Identifying a crystal with the required ionisation energy from among films that contain arsenic

We require a crystal, from 11 films that contain arsenic, whose ionisation energy is 4.84 eV (tolerance 0.02 eV). Each candidate is calculated in turn with GPAW at the WC level. Before these calculations, all structures had been relaxed using PBEsol. Values of band gap from earlier calculations are available for all candidates and are given here.

| candidate | crystal structure | film | band gap (eV) |
|---|---|---|---|
| In2AsN(11-20) | R3m | 3.9 Å | 1.48 |
| AlAs(10-10) | wurtzite | 10.4 Å | 1.49 |
| Ga3SbAsP(010) | Imm2 | 8.1 Å | 0.64 |
| InAs(10-10) | wurtzite | 14.9 Å | 0.39 |
| AgAsO2(001) | C2 | 18.9 Å | 2.24 |
| GaInAsP(010) | Pm | 18.3 Å | 0.91 |
| Ga4AsPN2(11-20) | – | 7 Å, P at the surface | 0.65 |
| B3AsP2(110) | – | 10 Å, As at the surface | 0.43 |
| Cd2AsCl(11-20) | P3m1 | 6.6 Å | 0.99 |
| GaIn2As2P(010) | Cm | 8.3 Å | 1.22 |
| Ga3As2P(100) | Pmn2_1 | 4.0 Å | 1.64 |

In films that contain arsenic, earlier calculations show the ionisation energy tending to be higher when the band gap is larger. Candidates are chosen with this in mind.

B3AsP2(110) was calculated first and gives 5.21 eV. Being too high, this points towards a smaller band gap. The candidate InAs(10-10), with a band gap of 0.39 eV, gives 4.85 eV. This crystal meets the requirement, and no further candidates need checking.